Selecting one of the point defects in crystals that contain silicon by its substitution energy

Among 12 point defects in crystals that contain silicon, I looked for one with a substitution energy of 0.845 eV (within 0.100 eV), calculating candidates one by one with PBEsol in VASP.

The change in volume per atom of each candidate is known from earlier calculations and is listed below.

```
candidate   crystal structure                      defect  change in volume (%)
FeCo2Si               Heusler  Mn-doped, cell of 32 atoms                   0.2
Sc2AlSi2               P4/mbm  Cd-doped, cell of 30 atoms                   1.0
Si7Ge                    Pmm2  Sb-doped, cell of 32 atoms                   1.1
NiPd2PtSi2              P-4m2  Al-doped, cell of 24 atoms                   0.7
Hf2ZnCuSi4              P-4m2  Al-doped, cell of 32 atoms                   0.2
BaAl2Si2O8                P-3  Sn-doped, cell of 39 atoms                   2.9
Ni3Si              Cu3Au type  Co-doped, cell of 32 atoms                  -0.1
Si                    diamond  Bi-doped, cell of 32 atoms                   2.0
Si3Ge2SnN8                 C2  Ga-doped, cell of 28 atoms                   2.1
Si9Ge                     R3m  Bi-doped, cell of 40 atoms                   1.4
BaSi2                  P6/mmm   Y-doped, cell of 36 atoms                  -1.9
Si2SnO6                    C2  Bi-doped, cell of 36 atoms                   1.3
```

The choice of the next candidate is guided by earlier results for point defects in crystals that contain silicon, in which a larger change in volume per atom mostly coincided with a higher substitution energy. The first candidate is Cd-doped Sc2AlSi2, with a calculated substitution energy of 0.406 eV. The value is too low. Moving to a larger change in volume per atom, the next candidate was Bi-doped Si2SnO6, with 1.3 %, and it gave 2.438 eV. Draw a straight line through the last two points. It reaches the target at a change in volume per atom of roughly 1.1 %. Sb-doped Si7Ge, at 1.1 %, is the closest match left. It gives 0.895 eV. This is the crystal in question, and the search ends after three runs.